The question was at which biaxial strain in the (0001) plane the in-plane stress of Co10NiCu (P3m1) came to 6.038 GPa, within 0.700 GPa. This was answered by MACE-MPA-0 calculations in MACE. We could run the calculations at -1.6, -0.8, +0.8 and +1.6 %, and at no other settings.

First run at -0.8 %: -3.545 GPa.

The value so far was too low. Since more stretching needs more tensile stress, the next run used +0.8 %, on the side this pointed to, and gave 3.106 GPa.

A straight line through the last two runs reached the target at about +1.51 %. The nearest available setting was +1.6 %, which gave 5.844 GPa.

The search ended here, since the result was inside the tolerance. Total: three runs.